# Matching a wanted transverse speed of sound among crystals with the cubic perovskite structure

I had 11 crystals with the cubic perovskite structure and wanted one with a transverse speed of sound of 1.2 km/s, give or take 0.1 km/s. Using PET-MAD-S 1.6 in UPET, I calculated the transverse speed of sound for one candidate after another.

For each candidate, the volume per atom is known from earlier calculations. Here are the values.

<table>
<tr><th>candidate</th><th>volume per atom (Å³)</th></tr>
<tr><td>KGeI3</td><td>40.955</td></tr>
<tr><td>NaMgF3</td><td>11.731</td></tr>
<tr><td>CsMgF3</td><td>14.730</td></tr>
<tr><td>CsPbF3</td><td>22.542</td></tr>
<tr><td>LiPbH3</td><td>10.573</td></tr>
<tr><td>BaTiO3</td><td>12.739</td></tr>
<tr><td>RbMgF3</td><td>13.344</td></tr>
<tr><td>CaTiO3</td><td>11.418</td></tr>
<tr><td>CsZnF3</td><td>14.963</td></tr>
<tr><td>RbPbI3</td><td>50.548</td></tr>
<tr><td>KMgF3</td><td>12.564</td></tr>
</table>

Earlier results offer a useful hint for crystals with the cubic perovskite structure. Those with a larger volume per atom mostly have a lower transverse speed of sound, so I chose with that in mind.

The search opens with CsZnF3, whose transverse speed of sound turns out to be 2.5 km/s. Since the value is too high, I chose CsPbF3, with a volume per atom of 22.542 Å³, which is larger. The result is 1.7 km/s. The result is above the target, so I picked KGeI3, whose volume per atom is larger at 40.955 Å³. It gives 1.7 km/s. The value is too high, so the next candidate has a larger volume per atom: RbPbI3, at 50.548 Å³, giving 1.2 km/s. That meets the target of 1.2 km/s, so this crystal is the one.